Using PET-OMAD-S in UPET, we search for the biaxial strain in the (10-10) plane at which the in-plane stress of Ti4AlCdC2 (P-6m2) comes to -4.43 GPa, allowing a deviation of 0.40 GPa. The setting must come from the list -1.6, -0.8, +0.8 and +1.6 %, as these are the only values at which a run is possible.

The first run, at +0.8 %, gives 1.96 GPa.

The value so far is too high. Since more stretching needs more tensile stress, the next run moves to -0.8 %, which gives -2.17 GPa.

A straight line through the last two runs reaches the target at about -1.68 %. The nearest available setting is -1.6 %, and it gives -4.32 GPa.

The result is close enough to the target of -4.43 GPa, so no further run is needed.

The table that follows records each of these runs, arranged in the order in which they took place.

```
strain (%),in-plane stress (GPa)
0.8,1.96
-0.8,-2.17
-1.6,-4.32
```